Setting the lattice parameter a of PtS (P4_2/mmc) by pressure

At which pressure does the lattice parameter a of PtS (P4_2/mmc) come to 3.482 Å, within 0.008 Å? Calculations with PET-OMat-S in UPET answer this. The set of permitted settings is 0, 3, 6 and 12 GPa. Runs outside this set are not possible.

The first run, at 0 GPa, gives 3.525 Å.
Status: too high. Because pressure usually shortens the lattice parameters, the search moves to 3 GPa, which yields 3.480 Å.
This satisfies the tolerance, so no further runs are needed. Total: two runs.
Interpolating between the runs places the exact value of 3.482 Å near 2.87 GPa.